### Finding the pressure that gives GaAlAs2 (R3m) a chosen volume per atom

Problem: find the pressure for which the calculated volume per atom of GaAlAs2 (R3m) lies within 0.030 Å³ of 22.644 Å³. Method: PBEsol, in VASP. Only the following settings are available for runs: 0, 0.5, 1, 1.5 and 2 GPa.

The first run, at 0 GPa, gives 22.815 Å³. Here pressure lowers the volume per atom. With the value so far too high, that places the next run at 0.5 GPa, and the result there is 22.659 Å³. The value falls within the tolerance, so no further runs are needed. In all, the search took two runs.